# Selecting from crystals of space group I4/mmm by minimum direct gap

The search covers 12 crystals of space group I4/mmm. For each candidate, VASP calculates the minimum direct gap with r2SCAN. The target is 4.17 eV, with a tolerance of 0.20 eV. Earlier calculations provide the starting data. The table lists the volume per atom for each candidate.

```
candidate  volume per atom (Å³)
CsAuBr3                   34.94
Na2HgSe2                  29.41
Na5Cl4F                   21.97
Sc3AlN4                   10.77
Ca4Sb2O                   25.70
Rb5Sr2Bi3                 47.66
MgZn2O3                    9.61
SiPb2O4                   13.00
Sr2ZnAs2                  32.00
K5Sr2Bi3                  43.86
Mg2ZnO3                    9.43
La2TeO2                   22.40
```

For crystals of space group I4/mmm, earlier results show a trend. Where the volume per atom is larger, the minimum direct gap is mostly smaller. The choice of candidates follows this trend. The first calculation is for SiPb2O4. The minimum direct gap is 2.53 eV. Since the value is too low, the next crystal needs a smaller volume per atom. Mg2ZnO3 has a volume per atom of 9.43 Å³. Its calculated value is 4.20 eV. Its result matches the target of 4.17 eV within the tolerance. This crystal is the one sought.